Task: find which of 14 point defects in crystals that contain niobium has a defect formation energy of 4.49 eV, within 0.20 eV. The defect formation energy is calculated for one candidate at a time with PBEsol in Quantum ESPRESSO 7.5.

Table of maximum shifts of a host atom for all candidates, taken from earlier calculations:

```
candidate  crystal structure                                                             defect  max. shift of a host atom (Å)
Ta2NbN3                  P-6                                       Nb vacancy, cell of 35 atoms                          0.090
NbBO4               I4_1/amd                                       Nb vacancy, cell of 35 atoms                          0.105
YNbO4                   C2/c                                 Y-on-Nb antisite, cell of 24 atoms                          0.353
TaNbC2                P4/mmm                                Ta-on-Nb antisite, cell of 32 atoms                          0.013
TiNbB4                P6/mmm                                       Ti vacancy, cell of 23 atoms                          0.026
Nb2Mo2CN3               P3m1                         Mo vacancy (next to 6 N), cell of 31 atoms                          0.185
Nb2CS               P6_3/mmc                                        C vacancy, cell of 31 atoms                          0.056
TaNbAl6                 C2/m  Ta-on-Al antisite (next to 8 Al, 2 Nb and 2 Ta), cell of 24 atoms                          0.067
Ti2NbMoN4              P-3m1                                Mo-on-Nb antisite, cell of 32 atoms                          0.020
NbCr2            cubic Laves                                Nb-on-Cr antisite, cell of 24 atoms                          0.078
Ta5NbN6                  P-6                         Ta vacancy (site 3 of 4), cell of 35 atoms                          0.103
Ti2TaNbC4                R3m                  Nb-on-Ti antisite (site 2 of 2), cell of 32 atoms                          0.023
Li2NbSbO6                R-3                                       Li vacancy, cell of 39 atoms                          0.103
NbGaO4                Pmc2_1                          O vacancy (site 2 of 4), cell of 23 atoms                          0.303
```

In earlier results for point defects in crystals that contain niobium, maximum shifts of a host atom and defect formation energies mostly moved in the same direction: a larger maximum shift of a host atom, a higher defect formation energy. This trend guides the selection here.

The first candidate is the Mo-on-Nb antisite in Ti2NbMoN4. Its defect formation energy comes out as 0.77 eV. Since the result is below target, the Nb vacancy in NbBO4 is chosen for its larger maximum shift of a host atom of 0.105 Å. It gives 17.40 eV. A straight line through the last two results puts the target at a maximum shift of a host atom of about 0.039 Å. Of the remaining candidates, the Ti vacancy in TiNbB4 (0.026 Å) is nearest. It gives 4.38 eV. The search ends with the Ti vacancy in TiNbB4, which gives 4.38 eV. Three runs were needed.